The mean nearest-neighbour distance of C (R-3m) is to be brought to 1.3964 Å, within 0.0030 Å, by choosing the biaxial strain in the (0001) plane. Each run is an LDA calculation in CP2K 2026.2. Calculations can only be run at the following settings: -2, -1, 0, +1 and +2 %.

A first calculation at 0 % yields 1.4118 Å. The value so far is too high. Since stretching a crystal usually moves its atoms apart, the next setting to try is −1 %, which gives 1.3976 Å. This falls within the tolerance, which ends the search.